# The pressure that gives Mg (hcp) a chosen lattice parameter a

The question here is at which pressure the lattice parameter a of Mg (hcp) reaches 3.129 Å, within 0.008 Å. It is answered with SCAN calculations in VASP 6.6.1. For this question the available runs cover 0, 2, 4 and 8 GPa only.

The opening run is made at 0 GPa and comes out at 3.177 Å. So far the result is too high. It is known that pressure usually shortens the lattice parameters, so 2 GPa is the natural next step, and it gives 3.130 Å. With this the result falls inside the tolerance, so no further runs are needed.